The task here is to pick out, from 10 crystals that contain titanium, one with a formation energy of -1.583 eV/atom to within 0.100 eV/atom. The formation energy is calculated one crystal after another, using r2SCAN in VASP 6.6.1. We already have the volume per atom for all candidates from earlier calculations:

```
candidate	structure	volume per atom (Å³)
ZrTiW2Si4	Pmm2	15.600
HfTiS4	P-4m2	19.336
Ti3TaW4	Cmmm	16.415
Zr3Hf2Ti3Si8	Pmm2	16.818
TiGaAu2	Heusler	16.577
Ti3NbO8	P6_3mc	11.760
Hf2TiVMo8	P-4m2	17.219
TiMoN2	Imm2	9.815
LaTiFePbO6	F-43m	12.156
Ti2PtMoSi4	Pm	14.593
```

Guide for the choice: in earlier results for crystals that contain titanium, those with a larger volume per atom mostly also have a higher formation energy.

The first run is for Hf2TiVMo8: 0.005 eV/atom.

Too high. Going to a smaller volume per atom, I picked LaTiFePbO6 (12.156 Å³), which gives -2.653 eV/atom.

A straight line through the last two results puts the target at a volume per atom of about 14.194 Å³. Among the remaining candidates, Ti2PtMoSi4 comes nearest, at 14.593 Å³. It gives -0.458 eV/atom.

Nothing found after three runs. The goal was -1.583 eV/atom, and the results point to a volume per atom somewhere between 12.156 Å³ and 14.593 Å³. No candidate left to try sits in that range. The nearest value came from LaTiFePbO6, with -2.653 eV/atom.